I want to find the pressure at which AlNi (CsCl type) has a lattice parameter a of 2.862 Å, within 0.002 Å. For this, I run PBEsol calculations in VASP 6.6.1. The protocol allows runs at 0, 2.5, 5 and 7.5 GPa and at no other settings.

The first run, at 5 GPa, gives 2.837 Å.
The last run left the value too low. Given that pressure usually shortens the lattice parameters, the next setting should be 0 GPa. With it I get 2.863 Å.
With this the target is met, and I close the search after two runs.